## Band gap of KTaO3 (cubic perovskite) as a function of biaxial strain in the (001) plane

The question is what biaxial strain in the (001) plane brings the band gap of KTaO3 (cubic perovskite) to 2.141 eV, give or take 0.008 eV. It is settled by PW91 calculations in GPAW. Calculations are limited to -2, -1, 0, +1 and +2 %.

A first run is made at 0 %. It gives 2.120 eV. The value is below the target. With only one run the direction is unclear, so -2 % is tried next, giving 2.164 eV. A straight line through the two latest points meets the target at roughly -1.0 %. Next is -1 %, the nearest available, giving 2.143 eV. -1 % is the answer, with 2.143 eV. In total the search used three runs.